I am looking for a crystal among 9 crystals with the zinc-blende structure whose band gap is 2.912 eV, within 0.100 eV. Each candidate is calculated in turn with PBE0@PBE in GPAW. The crystal structures had been relaxed with r2SCAN before these calculations.

Each candidate's mean atomic mass is already available and appears in the table below.

| candidate | mean atomic mass (u) |
|---|---|
| ZnTe | 96.5 |
| ZnS | 48.7 |
| AlN | 20.5 |
| GaN | 41.9 |
| GaP | 50.3 |
| AlSb | 74.4 |
| SiC | 20.0 |
| SiGe | 50.4 |
| BN | 12.4 |

Among crystals with the zinc-blende structure, the mean atomic mass and the band gap have mostly moved in opposite directions in earlier results: where the mean atomic mass is higher, the band gap is usually smaller. The search uses this as a guide.

First candidate: ZnS, with a band gap of 4.069 eV. Above target. The next choice is SiGe, with a higher mean atomic mass of 50.4 u, giving 1.700 eV. The value falls short, so I move to GaP, where the mean atomic mass is lower (50.3 u). It gives 2.919 eV. With this, the crystal that meets the target of 2.912 eV is found, and the search ends.